At which pressure does the lattice parameter a of MgSnPbBr6 (P312) reach 6.609 Å, within 0.030 Å? Calculations with LDA in SIESTA can answer this. Runs were possible at a fixed set of settings only. These were 0, 2, 4, 6 and 8 GPa.

The search begins at 0 GPa, with a result of 7.131 Å. It is known that pressure usually shortens the lattice parameters. With the value too high, the search turns to 4 GPa. The result there is 6.871 Å.

A straight line through the last two runs hits the target at about 8.0 GPa. The nearest available setting is 8 GPa. It gives 6.620 Å. The target is reached at 8 GPa, where the result is 6.620 Å.

The table below lists every run described above, in the order they were made.

\begin{tabular}{lr}
\hline
pressure (GPa) & a (Å) \\
\hline
0 & 7.131 \\
4 & 6.871 \\
8 & 6.620 \\
\hline
\end{tabular}